### Determining the biaxial strain in the (10-10) plane that yields a target density in Zn3Cd2O5 (R3m)

For Zn3Cd2O5 (R3m), the biaxial strain in the (10-10) plane is to be found at which the density equals 5.75 g/cm³ within 0.01 g/cm³. To this end, a series of calculations is performed in VASP with PBE. Runs were possible at -1.5, 0, +1.5 and +3 % only, and the discussion below is confined to these settings.

The search begins at 0 %, where the result is 5.89 g/cm³. At +1.5 %, the calculation gives 5.82 g/cm³. This setting was selected because the preceding value was too high and because stretching a crystal usually lowers its density. Drawing a straight line through the two most recent results, the target would be met at approximately +3.0 %. The calculation is therefore made at +3 %, the nearest available setting, and gives 5.75 g/cm³. The result agrees with the target of 5.75 g/cm³ to within the tolerance, so no further runs are required.